### Biaxial strain in the (001) plane as a means of setting the density of ScGa2InO6 (Cm)

At what biaxial strain in the (001) plane does the density of ScGa2InO6 (Cm) reach 5.20 g/cm³, within 0.01 g/cm³? We answer this with PBE calculations in VASP. Runs are limited to -1, 0, +1 and +2 %, and no intermediate settings are available.

The first run, at 0 %, gives 5.26 g/cm³. Physically, stretching a crystal usually lowers its density. As the value so far is too high, the next run was made with +1 %, which yields 5.20 g/cm³. The target value is thus reached within the tolerance, and the search ends at this point.